The electronic permittivity of Ge2CO2 (I-4m2) is to be brought to 4.96, within 0.01, by varying the biaxial strain in the (001) plane. Each run is a PBE+D3(BJ) calculation in VASP 6.6.1. Only the settings -0.5, 0, +0.5 and +1 % are available for runs.

Starting at +0.5 %, the result is 5.10. This is too high, and one run does not show which way to go. A second run at +1 % gives 5.18.

Drawing a straight line through the last two results puts the target near -0.37 %. The run at -0.5 %, the nearest setting, gives 4.96. The result is close enough to 4.96, and the search is complete after three runs.